Search over biaxial strain in its plane for a target mean nearest-neighbour distance in MoS2 (single layer)

Calculations with LDA in GPAW 26.7.0 serve to locate the biaxial strain in its plane at which MoS2 (single layer) reaches a mean nearest-neighbour distance of 2.403 Å, within 0.002 Å. Only the settings 0, +1.5, +3 and +4.5 % were available for the runs.

The first run, at +1.5 %, gives 2.386 Å. With the value too low, the choice of the next setting follows from the fact that stretching a crystal usually moves its atoms apart. It is +3 %, with a result of 2.397 Å. From a linear estimate through the last two runs, the target lies near +3.8 %, so the next run is at +4.5 %, the closest setting available. It gives 2.408 Å. No available setting reaches the target of 2.403 Å within the tolerance. It lies between the results for the neighbouring settings +3 % and +4.5 %, but neither comes close enough. The closest is +4.5 %, with 2.408 Å, and a straight line between the two results reaches 2.403 Å at about +3.8 %.